**Finding the biaxial strain in the (010) plane that gives NaCuH2S2 (Pccm) a target volume per atom**

For NaCuH2S2 (Pccm), I want the biaxial strain in the (010) plane that puts the volume per atom at 16.763 Å³, within 0.020 Å³. The runs use PBE in SIESTA. The available settings are -1, -0.5, 0, +0.5 and +1 %, and I have no runs between them.

I start at 0 %, which gives 16.595 Å³. The value so far is too low. Since stretching a crystal usually gives it more volume, I moved to +1 %, which gave 16.771 Å³. This is within the tolerance, so I stopped after two runs.